Worked exercise: finding the strain along [11-20] under uniaxial stress that gives TiSn2Se4S2 (P3m1) a chosen transverse strain

Exercise: find the strain along [11-20] under uniaxial stress for which the transverse strain of TiSn2Se4S2 (P3m1) equals -0.39 % to within 0.08 %. We use CHGNet 0.3.0+D3(BJ), as implemented in the chgnet package. The calculations are limited to the settings -2, -1, +1 and +2 %.

Start with a run at +2 %. This gives -0.78 %. Physics helps here: a crystal that is stretched in one direction usually shrinks across it. The current value is too low. So we move to +1 %. Its result is -0.40 %. That is close enough to -0.39 %. No further run is needed.